### Search for a target formation energy among crystals that contain magnesium

This section identifies which of 14 crystals that contain magnesium has a formation energy of -0.86 eV/atom, within 0.08 eV/atom. The formation energy is calculated for one candidate at a time with PBE in VASP. The table below lists the mean nearest-neighbour distance of each candidate, taken from earlier calculations.

| candidate | mean nearest-neighbour distance (Å) |
|---|---|
| MgPbSeS (Pmm2) | 2.6705 |
| MgInSn2 (Heusler) | 3.2412 |
| Mg2Zn2Te2SeS (P4mm) | 2.6406 |
| Mg3MnNi8Sn4 (Pm-3m) | 2.6286 |
| MgCuO2 (P3m1) | 1.9730 |
| Mg2Zn3O5 (Cm) | 1.9901 |
| MgHg3S2O2 (P3m1) | 2.3268 |
| MgGa4CdO8 (F-43m) | 2.0324 |
| MgSnN2 (R3m) | 2.0654 |
| MgAgF3 (cubic perovskite) | 2.1537 |
| MgZn3Pb2S6 (P4/mmm) | 2.5318 |
| Mg6ZnS7 (R-3m) | 2.5998 |
| MgCu2SiS4 (Pmn2_1) | 2.2314 |
| Mg10AlTl (C2) | 3.1011 |

In earlier work on crystals that contain magnesium, crystals with a larger mean nearest-neighbour distance were mostly found to have a higher formation energy. The search uses this tendency to select candidates.

The search begins with Mg6ZnS7, whose formation energy comes out as -1.29 eV/atom. As the result falls short of the target, the next candidate has a larger mean nearest-neighbour distance. This is MgPbSeS, at 2.6705 Å, which gives -0.81 eV/atom. With its result inside the tolerance, this crystal is the one sought, and no further candidates are examined.